## Films with (11-20) faces and their surface energies: finding a match

So here's the problem: of 11 films with (11-20) faces, which one has a surface energy of 0.374 J/m², to within 0.080 J/m²? We'll compute the surface energy one candidate at a time, with MACE-MPA-0 in MACE 0.3.16. From earlier calculations, we already know the mean nearest-neighbour distance of each candidate:

```
candidate          crystal structure   film  mean nearest-neighbour distance (Å)
Al2Ni3Cu3(11-20)                R-3m  4.1 Å                               2.4292
ScCuS2(11-20)                   P3m1  9.3 Å                               2.3324
Ge2SnTeSe2(11-20)               P3m1  4.2 Å                               2.6711
Mg2ZnCdO4(11-20)                P3m1  8.4 Å                               1.9818
CoCuSbAs(11-20)                 P3m1  5.7 Å                               2.3848
TaNbCN(11-20)                    R3m  9.4 Å                               2.1288
CaSb2O6(11-20)                 P-31m  7.9 Å                               2.0177
CoRh(11-20)                  WC type  8.0 Å                               2.4773
AlP(11-20)                  wurtzite  3.9 Å                               2.2908
HgZnTe2(11-20)                   R3m  4.4 Å                               2.6718
CeTiS2(11-20)                   R-3m  3.7 Å                               2.5229
```

Earlier results for films with (11-20) faces show that those with a larger mean nearest-neighbour distance mostly have a lower surface energy. That gives us a way to choose the next candidate. We start with TaNbCN(11-20), and its surface energy comes out at 2.194 J/m². The value is above the target, so we move to HgZnTe2(11-20), with its larger mean nearest-neighbour distance of 2.6718 Å. It gives 0.098 J/m². A straight line through the last two results puts the target at a mean nearest-neighbour distance of about 2.6003 Å. Of the crystals left, Ge2SnTeSe2(11-20) comes nearest with 2.6711 Å, and it gives 0.151 J/m². The result is below the target, so we pick a crystal with a smaller mean nearest-neighbour distance, namely CeTiS2(11-20) at 2.5229 Å, and get 0.818 J/m². Think of it as an interval on the number line, from 2.5229 Å to 2.6711 Å. That's where the mean nearest-neighbour distance ought to be, given the results and the rule behind the search. Every untried candidate lies outside it. The nearest point we actually reached is Ge2SnTeSe2(11-20), at 0.151 J/m², so the search ends there.